Here the task is to pick, out of 10 films that contain gallium, one whose ionisation energy is 4.914 eV, within 0.050 eV. Each candidate is run separately with r2SCAN in the unnamed code. Here is the band gap for each candidate, taken from earlier calculations:

```
candidate	crystal structure	film	band gap (eV)
Ga3InSb2As2(11-20)	P3m1	4.3 Å	1.720
GaAlSb2(110)	I-42d	13.0 Å	0.891
GaIn3Te4(100)	I-42m	12.4 Å	0.498
Al4GaP5(100)	Imm2	7.8 Å	1.760
AlGa4InN6(010)	Cm	14.7 Å	2.097
GaInAg2Se4(100)	I-4	6.0 Å	0.978
AgGaS2(110)	I-42d	18.0 Å	1.903
Al2Ga3Sb4As(100)	Imm2	6.4 Å	0.210
Ga2PN(11-20)	P3m1	3.5 Å	2.629
GaIn2As3(11-20)	P3m1	8.5 Å	1.281
```

Earlier results for films that contain gallium show that those with a larger band gap mostly have a higher ionisation energy, which helps guide the choice.

I began with Al4GaP5(100) and got an ionisation energy of 5.946 eV.

That is too high, so a crystal with a smaller band gap comes next: Al2Ga3Sb4As(100), whose band gap is 0.210 eV. It gives 4.931 eV.

Close enough: this is the crystal that was wanted.